Searching crystals of space group I4/mmm for a chosen formation energy

Here the question is which of 9 crystals of space group I4/mmm reaches a formation energy of -1.1768 eV/atom, within 0.0800 eV/atom. We answer it by calculating one candidate after another with PBEsol in Quantum ESPRESSO.

The known mean atomic mass of the candidates is collected in the following table.

| candidate | mean atomic mass (u) |
|---|---|
| Si2Sn | 58.3 |
| CaCd2 | 88.3 |
| CsTi2P2 | 58.1 |
| Sr3Ru2Br2O5 | 58.7 |
| Ta4Ag | 166.3 |
| Zr5C2N3 | 52.2 |
| Pb4TeSe2S | 143.3 |
| K4Br2O | 47.5 |
| Zr2TiO6 | 36.3 |

Earlier results for crystals of space group I4/mmm show that those with a higher mean atomic mass mostly have a higher formation energy, and this guides the choice of the next candidate.

A calculation for Zr2TiO6, the first candidate, yields -3.2672 eV/atom. To raise the result, the next candidate is CaCd2, whose mean atomic mass of 88.3 u is higher. It gives -0.2812 eV/atom. A straight line through the last two results puts the target at a mean atomic mass of about 72.7 u. Of the candidates left, Sr3Ru2Br2O5 comes nearest with 58.7 u, and it gives -1.8378 eV/atom. This search ends without success. Judging by the guiding rule and the results to date, the wanted crystal should show a mean atomic mass from 58.7 u to 88.3 u. The candidates not yet tried all lie outside that interval. The closest value comes from Sr3Ru2Br2O5: -1.8378 eV/atom.